Question: at which thickness of a hydrogen-capped film with (110) faces does SiC (zinc blende) reach a band gap of 2.55 eV, to within 0.04 eV? The answer comes from PBE calculations run in GPAW. Keep in mind that results exist only at 6.2, 9.2, 12.3 and 15.4 Å.

The search begins at 15.4 Å, with a result of 1.72 eV. At the end of the range, the first run gave a value that is too low. That leaves settings on one side only. Next is 12.3 Å, which gives 1.86 eV. Since the last step helped but not enough, we push on to 6.2 Å, which gives 2.56 eV. That is within the tolerance, so the search stops here.